**Searching among crystals of two elements for a target band gap**

Here the search runs over 11 crystals of two elements, seeking a band gap of 1.006 eV within 0.200 eV. We compute one candidate at a time, with HSE06+SOC in the unnamed code. Before these calculations, the structures were relaxed using PBE, which is not the method used for the values here. The mean atomic mass is already known for every candidate and is listed below.

```
candidate           mean atomic mass (u)
AlAs (zinc blende)                 50.95
PbF2 (fluorite)                    81.73
SrF2 (fluorite)                    41.87
SiGe (zinc blende)                 50.36
ZnO (zinc blende)                  40.69
HgF2 (fluorite)                    79.53
YbTe (rock salt)                  150.32
TiGe (zinc blende)                 60.25
ZnTe (zinc blende)                 96.49
YbS (rock salt)                   102.56
CdF2 (fluorite)                    50.14
```

Among crystals of two elements, a higher mean atomic mass has mostly gone together with a smaller band gap in earlier results, and we use this to choose. We start with PbF2, whose band gap comes out as 5.361 eV. Too high. The next candidate, YbTe, has a higher mean atomic mass (150.32 u) and gives 0.895 eV. So this crystal is the answer, matching 1.006 eV closely enough.